## Matching a wanted band gap within crystals of space group C222 that contain oxygen

We search 12 crystals of space group C222 that contain oxygen for a band gap of 2.21 eV, within 0.20 eV. Each candidate is calculated in turn with LDA in VASP.

Each candidate is listed below with its known mean atomic mass.

```json
[
  {"candidate": "TiSn3O8", "mean atomic mass (u)": 44.3},
  {"candidate": "Ti3SnO8", "mean atomic mass (u)": 32.5},
  {"candidate": "ZrSi2O6", "mean atomic mass (u)": 27.0},
  {"candidate": "ZrHfTi2O8", "mean atomic mass (u)": 41.1},
  {"candidate": "NbV3O8", "mean atomic mass (u)": 31.1},
  {"candidate": "Nb3WO8", "mean atomic mass (u)": 49.2},
  {"candidate": "Nb3VO8", "mean atomic mass (u)": 38.1},
  {"candidate": "TiGe2O6", "mean atomic mass (u)": 32.1},
  {"candidate": "ZrHfSi2O8", "mean atomic mass (u)": 37.8},
  {"candidate": "NbW3O8", "mean atomic mass (u)": 64.4},
  {"candidate": "Si2SnO6", "mean atomic mass (u)": 30.1},
  {"candidate": "HfSi2O6", "mean atomic mass (u)": 36.7}
]
```

Among crystals of space group C222 that contain oxygen, earlier results link a higher mean atomic mass to a smaller band gap in most cases. This guides the search.

The first candidate is ZrSi2O6. Its band gap comes out at 4.85 eV.

This lies above the target. We therefore try Nb3VO8, whose mean atomic mass is higher, at 38.1 u. Its result is 0.00 eV.

From the last two results, a linear estimate gives a mean atomic mass of about 33.0 u. Among the remaining crystals, Ti3SnO8 is nearest, at 32.5 u. The calculation gives 2.39 eV.

This crystal meets the target of 2.21 eV. No more candidates need testing.